### Finding a crystal of a chosen formation energy among crystals that contain magnesium

The 13 candidates are crystals that contain magnesium, and the aim is a formation energy of -2.4515 eV/atom within 0.1000 eV/atom. Calculations use PBEsol in VASP 6.6.1, one candidate per run.

Known volume per atom of the candidates, from previous calculations:

```
candidate            volume per atom (Å³)
Mg5CdO6 (Cmmm)                       10.2
MgHgTe10 (C2/m)                      31.7
Mg2PCl (P-6m2)                       22.4
MgZn2TeSe2 (Cmc2_1)                  25.5
Mg3CdH2F6 (C2/m)                     12.1
CaMg5Se6 (Cm)                        27.4
MgO (rock salt)                       9.3
MgAg2SnSe4 (I-42m)                   26.8
Mg4Ag3AuSb4 (P-43m)                  22.5
MgPb2TeSe2 (I4/mmm)                  27.5
Mg3ZnCd4Te5Se3 (Pm)                  30.5
Sr4MgTi3O10 (I-4m2)                  13.0
MgMoPb2O6 (I4/m)                     12.4
```

Previous results for crystals that contain magnesium indicate that a larger volume per atom mostly comes with a higher formation energy. Candidates were chosen with this in mind. First candidate: Mg2PCl. Result: -0.9459 eV/atom. Since the last value exceeds the target, a candidate with a smaller volume per atom is chosen. Mg5CdO6 (10.2 Å³) gives -2.4557 eV/atom. This crystal matches the target, so the search is stopped. Total: two runs.